Target: a minimum direct gap of 0.575 eV for TiBr2F2 (Cmmm), within 0.006 eV. The setting varied is biaxial strain in the (010) plane, and each run is carried out with optB88-vdW in SIESTA. The permitted settings are fixed at -0.8, 0, +0.8 and +1.6 %, and no other values can be requested.

A first calculation at 0 % returns 0.534 eV. The result falls short of the target. To establish the direction, a further run is made at +0.8 %, returning 0.573 eV. This meets the target of 0.575 eV within the tolerance, which concludes the search.